The aim is to find the strain along [001] under uniaxial stress at which the volume per atom of TiN (rock salt) reaches 9.754 Å³, within 0.020 Å³. This is determined with PET-OMat-S calculations in UPET. Runs are available at -3, -1.5, 0, +1.5 and +3 % and at no intermediate or further settings.

Starting at 0 %, the calculated value is 9.623 Å³. Because stretching a crystal usually gives it more volume, a value that is too low indicates which side to search. The next setting was +3 %, and the result was 9.785 Å³.

The target lies between the results at 0 % and +3 %, so the next run is at +1.5 %, between them. It gives 9.702 Å³. The search ends without a setting that fits. Between +1.5 % and +3 %, two neighbouring settings, the result passes 9.754 Å³, yet neither is close enough. The best is +3 % at 9.785 Å³. Interpolating linearly gives about +2.4 % for the target.